Finding the biaxial strain in the (001) plane that gives SnPbO2 (Pma2) a chosen volume per atom

The question here is which biaxial strain in the (001) plane sets the volume per atom of SnPbO2 (Pma2) to 19.103 Å³, within 0.050 Å³, and we answer it with rev-vdW-DF2 calculations in VASP 6.6.1. Calculations are possible at -1, 0, +1 and +2 % and at no intermediate or further settings.

The search begins at 0 %, where the result is 18.779 Å³. So far the result is too low, and stretching a crystal usually gives it more volume. The search therefore continues with +2 % and obtains 19.383 Å³. A straight line through the two latest results crosses the target near +1.1 %. We therefore calculate at +1 %, the nearest setting, and get 19.080 Å³. With this value inside the tolerance, no further run is needed.